At which share of Ga replaced by Al would the mean nearest-neighbour distance of Ga2In2Se3S (P3m1) come to 2.5283 Å, within 0.0008 Å? This was determined by PBE+D3(BJ) calculations in the unnamed plane-wave code. Calculations could be carried out only at 0, 25, 50, 75 and 100 %.

Starting at 0 %, the calculated value was 2.5408 Å.
A value that was too high came from the first run, which had used the setting at the end of the range. The search therefore continued with 25 % on the only side left, and this run gave 2.5361 Å.
From the last two runs, a linear estimate placed the target near 66 %. The nearest available setting, 75 %, gave 2.5282 Å.
With the result within the tolerance around the target of 2.5283 Å, the search was complete after three runs.